## Finding the shear strain between [11-20] and [1-100] that gives ZnS (wurtzite) a chosen minimum direct gap

To find the shear strain between [11-20] and [1-100] for which the minimum direct gap of ZnS (wurtzite) is 2.05 eV (within 0.01 eV), I ran a series of PBE calculations in VASP 6.6.1. Only 0, +1.2, +2.4 and +3.6 % can be used as settings.

The first run, at 0 %, gives 2.08 eV. First run: an extreme setting, and the value is too high. There is nothing further out in that direction, so the search moves the other way. +1.2 % gives 2.05 eV. That is close enough to the target of 2.05 eV, and no further runs were needed.